For MnAl2Te4 (Fmm2), the task is to find the biaxial strain in the (001) plane at which the volume per atom comes to 29.5 Å³, give or take 0.1 Å³. The runs were done with PBEsol in GPAW. Since the calculations can only be done at -2.4, -1.6, -0.8 and 0 %, the question really comes down to which of these settings gets closest.

The first run, at 0 %, gives 30.1 Å³.

The current result is too high, and stretching a crystal usually gives it more volume. Putting those two together, the next setting to try was -0.8 %. It gave 29.9 Å³.

A linear estimate from the last two runs suggests -2.40 %. I ran the nearest available setting, -2.4 %, and got 29.4 Å³.

This is close enough to the target of 29.5 Å³, and the search ends after three runs.